Our goal is to find, among 9 point defects in crystals that contain titanium, a crystal with a substitution energy of 4.66 eV, to within 0.20 eV. The substitution energy is calculated with HSE06 in the unnamed plane-wave code, one candidate at a time. From earlier calculations, we already know the change in volume per atom of each candidate:

```
candidate  crystal structure                      defect  change in volume (%)
Ti2O               CdI2 type   S-doped, cell of 27 atoms                 3.745
TiTa2Si2              P4/mbm  Al-doped, cell of 30 atoms                 0.628
TiSe               NiAs type  Hf-doped, cell of 36 atoms                 0.959
Ti5Si3              P6_3/mcm   V-doped, cell of 48 atoms                -0.621
TiAl2               I4_1/amd  Hg-doped, cell of 24 atoms                 1.348
Ti2In5                P4/mbm  Hf-doped, cell of 28 atoms                 1.190
Ti2N                I4_1/amd  Se-doped, cell of 30 atoms                 5.090
TiAl2O5                 Cmcm   S-doped, cell of 48 atoms                 4.591
TiCo2            cubic Laves  Nb-doped, cell of 24 atoms                 0.613
```

For point defects in crystals that contain titanium, earlier results suggest that a larger change in volume per atom mostly goes with a higher substitution energy. That tells us which candidate to try. We begin with Hg-doped TiAl2. The calculation gives 0.88 eV. As the result falls short of the target, Se-doped Ti2N, with a larger change in volume per atom of 5.090 %, is calculated next and gives 5.07 eV. From the last two results, a straight line says we need a change in volume per atom of roughly 4.724 %. Among the remaining crystals, S-doped TiAl2O5 is nearest with 4.591 %. Its result is 4.70 eV. So this crystal is the one we wanted, and we are done.